Target ionisation energy search across films with (11-20) faces that contain tellurium

We search 9 films with (11-20) faces that contain tellurium for one with an ionisation energy of 6.3 eV, give or take 0.1 eV, running HSEsol in VASP for one candidate at a time. We take structures that were relaxed beforehand with PBE, not with the method of these calculations. The band gaps of the candidates come from earlier calculations and are listed below.

| candidate | crystal structure | film | band gap (eV) |
|---|---|---|---|
| Cd2TeSe(11-20) | P3m1 | 11.3 Å | 1.94 |
| ZnTe(11-20) | wurtzite | 8.7 Å | 2.79 |
| Pb2TeSe(11-20) | R-3m | 9.0 Å | 1.51 |
| SnPbTeS(11-20) | R3m | 4.4 Å | 1.80 |
| HgZnTe2(11-20) | P3m1 | 4.5 Å | 2.72 |
| ZnCdTe2(11-20) | P3m1 | 4.5 Å | 3.17 |
| NaAuTe(11-20) | P6_3/mmc | 7.1 Å | 2.24 |
| Ge2SnTeSe2(11-20) | P3m1 | 4.1 Å | 1.53 |
| GeSn2Te2Se(11-20) | P3m1 | 6.5 Å | 0.93 |

For films with (11-20) faces that contain tellurium, earlier results link a larger band gap to a higher ionisation energy in most cases. That guides which candidate comes next.

First candidate: Cd2TeSe(11-20). Its ionisation energy comes out at 6.1 eV.

That is too low, so we move to a crystal with a larger band gap: NaAuTe(11-20), at 2.24 eV. It gives 5.7 eV.

Against expectation, NaAuTe(11-20) takes us further from the target. Clearly the band gap is not the only factor. We carry on. We need a higher value and turn to ZnCdTe2(11-20), with a larger band gap of 3.17 eV. It returns 6.2 eV.

The result meets the target of 6.3 eV, so this crystal is the answer.